Calculations with PBEsol+D3(BJ) in SIESTA are carried out at several values of the pressure until the minimum direct gap of AlGaInP3 (Cm) lies within 0.004 eV of 1.546 eV. Calculations are available at the following settings only: 0, 1, 2 and 4 GPa.

The first calculation, at 0 GPa, yields 1.629 eV. At the extreme setting used first, the value was too high. This leaves only the settings on one side to be tried. The run at 2 GPa gives 1.586 eV. Linear estimation from the last two runs suggests 3.9 GPa. Taking the nearest available setting, 4 GPa, one obtains 1.545 eV. The result meets the target within the tolerance, and the search stops here, after three runs.